The aim is to find the thickness of a film with (010) faces at which Na2CdSnSe4 (C2/m) has an electron affinity of 4.39 eV within 0.04 eV, using PBEsol calculations in VASP. Runs are available only at 4, 6, 8 and 9.9 Å.

We begin at 6 Å and obtain 3.83 eV. The value falls short of the target. With a single point the direction is unknown, so the next run is at 9.9 Å, giving 4.38 eV. This is within the tolerance, and the search ends.